## Progress on finding the pressure that gives PbTe (rock salt) the wanted volume per atom

The question for this part of the work was at what pressure the volume per atom of PbTe (rock salt) comes to 32.1 Å³, within 0.1 Å³. We answered it with PBEsol calculations in VASP. The set of settings we were able to run comprises 0, 0.5, 1, 1.5 and 2 GPa and nothing else.

We began at 1.5 GPa and obtained 32.4 Å³.
Since pressure lowers the volume per atom, and the value found so far was too high, the search shifted to 2 GPa, where the result was 32.1 Å³.
Since this is within the tolerance, the search was complete.